For Ga4As2PN (I-4), which biaxial strain in the (001) plane gives a minimum direct gap of 0.95 eV, to within 0.02 eV? Calculations with HSE06@PBE, run in GPAW, will tell us. Before these calculations, all structures were relaxed using PBEsol. The runs are restricted to -1, 0, +1 and +2 %, and no other settings can be used.

Starting at 0 %, we obtain 1.18 eV. Since the value is too high and one run cannot indicate the direction, we try +2 % next. This gives 0.95 eV. The target of 0.95 eV is met within the tolerance, and the search ends here.